## Finding the biaxial strain in the (001) plane that gives Mn3SeS2 (I-4m2) a chosen volume per atom

At which biaxial strain in the (001) plane does the volume per atom of Mn3SeS2 (I-4m2) come to 23.257 Å³, within 0.030 Å³? The following runs with PET-OMat-S in UPET 0.3.1 settle this. Calculations are available only at the following settings: -3.6, -2.4, -1.2 and 0 %.

At 0 %, the first calculation gives 23.666 Å³. The current value is too high. Since stretching a crystal usually gives it more volume, the next setting has to lie on the side that corrects this, which is -1.2 %. It gives 23.455 Å³. Drawing a straight line through the last two results, we expect the target near -2.3 %. We run the closest available setting, -2.4 %, and get 23.243 Å³. The result is within the tolerance, which ends the search.